The aim here is to find the pressure at which SiGe (zinc blende) has a band gap of 0.37 eV, within 0.01 eV. The band gap was calculated with LDA in Quantum ESPRESSO. Only the settings 0, 2, 4 and 6 GPa are accessible in these calculations.

Starting at 0 GPa, we obtain 0.44 eV.

Because the first run was made at an extreme setting and its value came out too high, the search can move in one direction only. With 4 GPa, the result is 0.37 eV. The result falls within the tolerance, which completes the search after two runs.